**How pressure controls the lattice parameter a of Sr2InCu3O7 (Pmmm)**

We look for the pressure that gives Sr2InCu3O7 (Pmmm) a lattice parameter a of 3.65 Å, to within 0.01 Å. Each run is a PBE calculation in the unnamed code. We may pick from 0, 2, 4 and 8 GPa. No other setting can be run.

Run one is at 0 GPa. It yields 3.67 Å.

Here the result is too high. It is known that pressure usually shortens the lattice parameters. Following this, we try 2 GPa. It yields 3.65 Å. It meets the tolerance. In total the search took two runs.